The task was to identify, among 11 crystals that contain nitrogen, a crystal with a density of 6.30 g/cm³ ± 0.40 g/cm³. I calculated candidates one by one using LDA in SIESTA 5.4.2.

The table below lists the mean atomic mass of each candidate, which was already known.

```
candidate       structure  mean atomic mass (u)
MoN           zinc blende                 54.98
Sc2AlN3            P2_1/m                 26.49
NaLiSi2Ge2N6           Cm                 26.28
Ga4As3N             P-43m                 64.71
Ti4C3N              Pm-3m                 30.19
Hf4CN2             I4/mmm                107.71
InB3N4              P-6m2                 25.41
Nb3CN2              P-6m2                 53.12
WMoN2                Pmm2                 76.95
SiGeN2                R3m                 32.18
SrZrN2               R-3m                 51.71
```

To choose among the candidates, I rely on earlier results for crystals that contain nitrogen, which show that those with a higher mean atomic mass mostly have a higher density.

My first calculation was for NaLiSi2Ge2N6. It gave 4.01 g/cm³. Since the value falls short of the target, I took SrZrN2, whose mean atomic mass is higher at 51.71 u. The result was 6.12 g/cm³. With this result inside the tolerance, I have found the crystal, after two runs.